The search covers 12 crystals that contain germanium. Target: a band gap of 1.416 eV, within 0.200 eV. Each run is one LDA calculation in ABINIT for one candidate. The atomic positions and cells were first relaxed with PBEsol. Known in advance: the mean atomic mass of each candidate. Here it is:

| candidate | structure | mean atomic mass (u) |
|---|---|---|
| LiGeBO4 | I-4 | 22.05 |
| Ti2Ge | Fd-3m | 56.12 |
| GeSn | NiAs type | 95.67 |
| Ge3N4 | I-43d | 39.13 |
| Si3Ge2SnN8 | C2 | 32.88 |
| GeSe | R3m | 75.80 |
| GeO2 | P3_121 | 34.88 |
| Si5Ge3 | P-43m | 44.79 |
| SiGeN2O | P2_1 | 28.95 |
| Si7Ge | Amm2 | 33.65 |
| Li2TiGeO5 | P4/nmm | 23.82 |
| Hf3GeO8 | Pmmm | 61.34 |

For crystals that contain germanium, a higher mean atomic mass mostly means a smaller band gap. We use this to choose the next candidate.

We calculate GeO2 first. It gives 3.293 eV. Since the result is too high, we choose a crystal with a higher mean atomic mass. This is Hf3GeO8, at 61.34 u. Its result is 1.548 eV. So the search ends with this crystal, close enough to 1.416 eV.